Finding the pressure that gives a target volume per atom for Na4TeO5 (P-1)

The aim is the pressure at which Na4TeO5 (P-1) has a volume per atom of 10.7 Å³ (tolerance 0.1 Å³). Runs were done with PET-OMat-S+D3(BJ) in UPET. The setting can only take the values 0, 4, 8, 12 and 16 GPa.

Starting at 0 GPa gives 12.2 Å³. Current result: too high. Pressure lowers the volume per atom, so the correction points one way, and 8 GPa is the next run. It gives 11.0 Å³. Right direction, too short. Going further, to 16 GPa, gives 10.3 Å³. A straight line through the last two runs hits the target at about 11.4 GPa. The nearest available setting is 12 GPa, which gives 10.7 Å³. That is within the tolerance of the target, so the search stops here after four runs.